The task is to find the biaxial strain in the (010) plane that gives SnPbO3 (Amm2) a density of 8.638 g/cm³, to within 0.010 g/cm³. The runs use PBE in GPAW 26.7.0. Calculations are available only at the following settings: 0, +0.75, +1.5 and +2.25 %.

At +2.25 %, the result is 8.462 g/cm³.

The value so far is too low. Since stretching a crystal usually lowers its density, the next run moves to +0.75 %, which gives 8.632 g/cm³. That falls within the tolerance, which ends the search. It took two runs in total.